**Choosing among crystals of space group R-3m to match a set density**

This page records a search among 11 crystals of space group R-3m for a density of 7.474 g/cm³, with a tolerance of 0.200 g/cm³. Each candidate is calculated in turn with WC in SIESTA.

The following table lists the candidates together with their mean atomic mass, known beforehand.

| candidate | mean atomic mass (u) |
|---|---|
| HgAsSe2 | 108 |
| Sn2SeO3 | 61 |
| BaNa6As | 44 |
| HgSbSe2 | 120 |
| Sc3InN4 | 38 |
| KLaO2 | 53 |
| NiPdGe4 | 76 |
| Na4HgAs2 | 63 |
| NiPdO2 | 49 |
| Zr2V3Ni | 66 |
| HgPSe2 | 97 |

Among crystals of space group R-3m, a higher mean atomic mass has mostly gone with a higher density in earlier results. We use this to choose the next candidate.

For KLaO2, the first candidate, the calculated density is 4.770 g/cm³. Too low, then, so we look for a higher mean atomic mass and pick HgPSe2 (97 u). The result is 7.501 g/cm³. This is the crystal in question, found after two runs.